We are looking for a transverse speed of sound of 1.294 km/s, within 0.100 km/s, among 14 crystals that contain sulfur. The transverse speed of sound is calculated for one crystal at a time, with LDA in SIESTA 5.4.2.

The table below gives the mean atomic mass of each candidate, which is known beforehand.

| candidate | mean atomic mass (u) |
|---|---|
| MgHgS2 (R3m) | 72.25 |
| SrGeS3 (cubic perovskite) | 51.29 |
| Cd2SO (P4/mmm) | 68.22 |
| TiS2 (Pa-3) | 37.33 |
| Hg2TeS (P3m1) | 140.21 |
| BaSnSO6 (F-43m) | 42.68 |
| CdHgSeS (Ima2) | 106.01 |
| LiAuS2 (Pnnm) | 67.01 |
| SnS2 (Fd-3m) | 60.94 |
| Be5SeS4 (I-4m2) | 25.23 |
| MgS (rock salt) | 28.18 |
| Li3TaS4 (P-43m) | 41.25 |
| Zn2TeS (P3m1) | 72.60 |
| Mg2SeS (Cm) | 39.91 |

To choose the next candidate, we use a trend from earlier results for crystals that contain sulfur: where the mean atomic mass is higher, the transverse speed of sound is mostly lower.

1. Starting with SrGeS3, we get 2.857 km/s.
2. Since the result exceeds the target, the next candidate has a higher mean atomic mass. This is CdHgSeS (106.01 u), which gives 1.441 km/s.
3. That's above the target. Next is Hg2TeS, whose mean atomic mass is higher at 140.21 u, and it gives 1.158 km/s.

The search ends without finding a suitable crystal. By our rule and the values computed so far, the mean atomic mass should lie between 106.01 u and 140.21 u, yet none of the remaining candidates falls there. The closest result was for Hg2TeS, which gave 1.158 km/s.